### Screening crystals that contain indium for a target formation energy

Calculations with PBE in VASP were run on one candidate at a time to find which of 11 crystals that contain indium had a formation energy of -0.566 eV/atom, within 0.070 eV/atom.

The following values of mean nearest-neighbour distance, one per candidate, came from earlier calculations.

| candidate | structure | mean nearest-neighbour distance (Å) |
|---|---|---|
| In2SbAs | Pmm2 | 2.757 |
| In2Cu3Ag3 | Pm | 2.740 |
| AlGaIn4As6 | C222 | 2.590 |
| AlIn4Sb4As | P1 | 2.697 |
| AlIn2P3 | P-3m1 | 2.654 |
| AlIn2Sb2P | C2/m | 2.669 |
| Ga2In2SiO8 | C2/m | 1.868 |
| YGaIn2N4 | I4/mmm | 2.183 |
| Al5InP6 | P31m | 2.395 |
| LiInO2 | R-3m | 2.232 |
| Ga4InP5 | Imm2 | 2.399 |

For crystals that contain indium, earlier results indicated that formation energy mostly rose with mean nearest-neighbour distance, with a larger mean nearest-neighbour distance giving a higher formation energy. Candidates were chosen accordingly.

1. AlGaIn4As6 was calculated first and gave -0.283 eV/atom.
2. The value was too high. The search moved to a smaller mean nearest-neighbour distance with Ga4InP5 (2.399 Å), which gave -0.372 eV/atom.
3. Since the last result exceeded the target, Al5InP6 was tried next, as its mean nearest-neighbour distance of 2.395 Å was smaller. It gave -0.558 eV/atom.

This crystal was within the tolerance of the target, and the search ended after three runs.